# Screening cadmium-doped crystals by change in volume per atom

Target: a change in volume per atom of 1.58 %, within 0.20 %. Candidates: 12 cadmium-doped crystals. Each is calculated in turn with PBEsol, using the unnamed plane-wave code. Each candidate's distance to the site's neighbours, as found in earlier calculations, is given in the table.

```
candidate	crystal structure	defect	mean distance to neighbours (Å)
SiO2	rutile	Cd-doped, cell of 48 atoms	2.043
Ga5In2P7	Imm2	Cd-doped, cell of 28 atoms	2.509
VCrO3	R3c	Cd-doped, cell of 40 atoms	2.214
CuAu5Sn6	C2/m	Cd-doped, cell of 36 atoms	2.881
BiVO4	I4_1/a	Cd-doped, cell of 24 atoms	2.416
Li2FeCoO4	R-3m	Cd-doped, cell of 32 atoms	2.210
GaAl3N4	Pm	Cd-doped, cell of 32 atoms	2.170
Ag5HgSn2	Pm	Cd-doped, cell of 32 atoms	2.959
Mo	bcc	Cd-doped, cell of 32 atoms	2.791
AlNi7	Fm-3m	Cd-doped, cell of 32 atoms	2.541
BaSi2	Pnma	Cd-doped, cell of 24 atoms	2.873
ZnGeO3	R3c	Cd-doped, cell of 40 atoms	2.105
```

In earlier results for cadmium-doped crystals, distances to the site's neighbours and changes in volume per atom mostly move in opposite directions. A larger distance to the site's neighbours thus suggests a smaller change in volume per atom.

For Cd-doped BaSi2, the first candidate, the change in volume per atom is 0.28 %.

To raise the result, the next crystal has a smaller distance to the site's neighbours: Cd-doped Mo, 2.791 Å, giving 0.61 %.

A linear estimate puts the target at a distance to the site's neighbours of about 2.550 Å. Cd-doped AlNi7, at 2.541 Å, is the nearest remaining candidate and gives 1.65 %.

With this result the target 1.58 % is met, and this crystal is the answer.